# Searching among point defects in crystals that contain aluminium for a prescribed maximum gap near the Fermi level

This section follows a search among 13 point defects in crystals that contain aluminium for a maximum gap near the Fermi level of 2.92 eV, within 0.09 eV, in which the candidates are calculated one at a time with PBEsol in VASP 6.6.1.

As a starting point, the following table lists the change in volume per atom for each candidate, as known from earlier calculations.

```
candidate   crystal structure                      defect  change in volume (%)
AlInP2                   P3m1                    11.1% Pb                  1.07
AlGaAsP                  Pmm2                    12.5% Zn                 -0.36
Al3AsP2                  Imm2                     11.1% S                 -0.75
Li3Al2GaO6               C2/m  Hg-doped, cell of 36 atoms                  5.53
ScAl5N6                    Cm  Si-doped, cell of 36 atoms                  4.63
AlP               zinc blende  As-doped, cell of 32 atoms                  0.69
Al2In3AsP4                 Cm  Hg-doped, cell of 30 atoms                 -0.27
Mg3Al2O6                  R3m  Ag-doped, cell of 44 atoms                  1.38
Al2O3                    C2/m                     5.56% N                  0.91
LaAlO3                 I4/mcm                      25% Ba                  1.80
Al2PbS4                  Cccm  Cd-doped, cell of 28 atoms                  0.31
GaAlP2                   P3m1  Zn-doped, cell of 36 atoms                 -0.37
AlGaInAs3                Pmm2                    12.5% Zn                 -0.32
```

Previous calculations on point defects in crystals that contain aluminium indicate that the maximum gap near the Fermi level is mostly larger where the change in volume per atom is larger. This relation, limited to point defects in crystals that contain aluminium, is used to choose the next candidate.

For the first candidate, AlInP2 with 11.1% Pb, the maximum gap near the Fermi level is found to be 0.55 eV. The value is below the target, and the next candidate is therefore Hg-doped Li3Al2GaO6, whose change in volume per atom of 5.53 % is larger. Its result is 2.87 eV. This meets the target 2.92 eV within the tolerance, and the search among the crystals concludes after two runs.